The density of Re2Mo2SeS7 (P3m1) as a function of pressure

We searched for the pressure that brought the density of Re2Mo2SeS7 (P3m1) to 6.763 g/cm³, to within 0.010 g/cm³, using r2SCAN+D3(BJ) calculations in the unnamed code. Only a fixed set of settings was available for the simulations: 0, 0.5, 1 and 1.5 GPa.

The search began at 0.5 GPa, which gave 6.687 g/cm³. The value so far was too low. Since pressure raises the density, the next run used 1 GPa, which gave 6.758 g/cm³. This result fell within the tolerance, so no further runs were needed. In all, the search took two runs.